At which pressure does the mean nearest-neighbour distance of Ti2CN (P4/mmm) reach 2.1274 Å, within 0.0010 Å? This is answered by calculations with SevenNet-0 in SevenNet. Only the settings 0, 2, 4, 6 and 8 GPa can be computed.

The search starts at 0 GPa. The result there is 2.1426 Å. So far the value is too high. It is known that pressure usually brings the atoms closer together. The search therefore moves to 4 GPa, with the result 2.1320 Å. A straight line through the last two points puts the target near 5.7 GPa. We run at 6 GPa, the nearest available setting, and obtain 2.1269 Å. This agrees with the target of 2.1274 Å to within the tolerance, which ends the search after three runs.